### The volume per atom of crystals of space group Cmc2_1 and the search for a target value

Which of 10 crystals of space group Cmc2_1 has a volume per atom of 18.4 Å³, within 0.7 Å³? This is found by calculations with PET-MAD-S 1.6 in UPET 0.3.1, one candidate at a time.

The mean atomic mass of each candidate is available beforehand. It is shown here.

| candidate | mean atomic mass (u) |
|---|---|
| Al3SbAs2 | 59 |
| InB2N3 | 30 |
| MgZn2O3 | 34 |
| Zn2CdO3 | 49 |
| Ga3As2N | 62 |
| HC2N3 | 11 |
| PdPt2S3 | 99 |
| NaSi2N3 | 20 |
| CsKSe3 | 82 |
| YAl2N3 | 31 |

The choice is guided by earlier results for crystals of space group Cmc2_1. In these, a higher mean atomic mass mostly went with a larger volume per atom.

1. A first calculation is made for InB2N3. It gives 8.2 Å³.
2. This is too low. So a crystal with a higher mean atomic mass is taken next: Ga3As2N, with 62 u. It gives 18.2 Å³.

With this crystal, the search is complete after two runs.